This report covers a search among 8 crystals that contain tantalum for a shear modulus of 150.94 GPa within 3.00 GPa. Each candidate is calculated separately with PET-MAD-S 1.6 in UPET. Earlier calculations give the following values of volume per atom for the candidates.

```json
[
  {"candidate": "TaNbC2", "structure": "Fd-3m", "volume per atom (Å³)": 11.22},
  {"candidate": "Ta2Nb3P5", "structure": "P-6m2", "volume per atom (Å³)": 15.87},
  {"candidate": "TaNb4C3N2", "structure": "Amm2", "volume per atom (Å³)": 11.33},
  {"candidate": "Zr3TaC4", "structure": "Pm-3m", "volume per atom (Å³)": 12.54},
  {"candidate": "Ta2GeC", "structure": "R-3m", "volume per atom (Å³)": 14.24},
  {"candidate": "TaVN", "structure": "P3m1", "volume per atom (Å³)": 11.86},
  {"candidate": "TiTa5C6", "structure": "C2/m", "volume per atom (Å³)": 10.95},
  {"candidate": "TaNbP4", "structure": "Cm", "volume per atom (Å³)": 16.04}
]
```

Guiding rule, from earlier results for crystals that contain tantalum: the volume per atom and the shear modulus mostly move in opposite directions, so a larger volume per atom points to a lower shear modulus.

1. Ta2GeC is calculated first and gives 65.63 GPa.
2. This is too low, so a crystal with a smaller volume per atom is next: TiTa5C6, with 10.95 Å³. It gives 151.34 GPa.

This is the crystal that was looked for, and the search ends.